**Locating a crystal with a specified maximum gap near the Fermi level among indium-doped crystals**

This workflow searches 9 indium-doped crystals for a maximum gap near the Fermi level of 0.4 eV, accepting results within 0.1 eV. Each candidate is calculated in turn with r2SCAN in the unnamed code. Earlier calculations give the following values of distance to the site's neighbours for the candidates.

```
candidate     crystal structure                      defect  mean distance to neighbours (Å)
La2Zn2SbAsO2               P4mm  In-doped, cell of 32 atoms                           2.9134
Zn2SiGeAs4                  I-4  In-doped, cell of 32 atoms                           2.5893
MgTi2O5                    Cmcm  In-doped, cell of 48 atoms                           2.1396
Ti3PbO7                  P2_1/m  In-doped, cell of 44 atoms                           2.1594
WSnO5                        Cm  In-doped, cell of 42 atoms                           2.1614
CdS                    wurtzite  In-doped, cell of 36 atoms                           2.5354
Sc2Ge2O7                   C2/m  In-doped, cell of 33 atoms                           2.0102
Ga5As4P                      Cm  In-doped, cell of 30 atoms                           2.5934
GeO2                   P4_12_12  In-doped, cell of 24 atoms                           2.0405
```

Among indium-doped crystals, a larger distance to the site's neighbours has mostly gone with a smaller maximum gap near the Fermi level in earlier results. The search uses this to decide which candidate to try.

The calculation for In-doped MgTi2O5, the first candidate, yields a maximum gap near the Fermi level of 3.2 eV. Too high. The next choice is In-doped La2Zn2SbAsO2, whose distance to the site's neighbours of 2.9134 Å is larger, and it yields 0.2 eV. The last result is short of the target, so the search moves to In-doped Ga5As4P, which has a smaller distance to the site's neighbours (2.5934 Å). It returns 1.1 eV. The search ends here without a match. On the basis of the results so far and the rule guiding the search, the wanted crystal should have a distance to the site's neighbours between 2.5934 Å and 2.9134 Å, but none of the candidates not yet calculated falls in that range. The closest result was that of In-doped La2Zn2SbAsO2, at 0.2 eV.